Question: which of the 12 crystals that contain gallium reaches an effective electron mass of 0.105 mₑ, within 0.020 mₑ? It is answered by calculating one candidate at a time with r2SCAN+rVV10 in VASP. Earlier calculations give the following values of band gap for the candidates.

| candidate | structure | band gap (eV) |
|---|---|---|
| Al2GaSb3 | Imm2 | 1.037 |
| AlGa5N6 | R3 | 2.720 |
| Ga6AsN5 | R32 | 0.330 |
| GaB2N3 | Cmcm | 2.888 |
| NbGaC2 | P6_3mc | 0.370 |
| YGaO3 | Pnma | 4.804 |
| Na2AlGaS4 | I-4 | 3.776 |
| ScGaN2 | R-3m | 1.834 |
| YScGaN3 | Imm2 | 1.330 |
| Al2GaP2N | P3m1 | 0.515 |
| GaBN2 | Pmma | 2.601 |
| Ga2TeSe | P3m1 | 0.833 |

Since earlier results for crystals that contain gallium mostly pair a larger band gap with a larger effective electron mass, this trend directs the search. The first candidate is GaB2N3, with an effective electron mass of 0.520 mₑ. Too high. Next is Ga6AsN5, chosen for its smaller band gap of 0.330 eV, and it gives 0.116 mₑ. The search therefore ends here, after two runs, with the crystal that reaches 0.105 mₑ.